The question is which biaxial strain in the (001) plane gives Pb3SeS2 (I4/mmm) an in-plane stress of -0.8 GPa, with a tolerance of 0.2 GPa. PBEsol calculations in VASP settle it. The choice is limited to -1, -0.5, +0.5 and +1 %, since calculations are possible at these settings and at no others.

First, +1 %: the run gives 1.5 GPa. It is known that more stretching needs more tensile stress. Because the current value is too high, the next run used -0.5 % and obtained -0.8 GPa. At -0.5 %, the value of -0.8 GPa meets the target of -0.8 GPa, after two runs in all.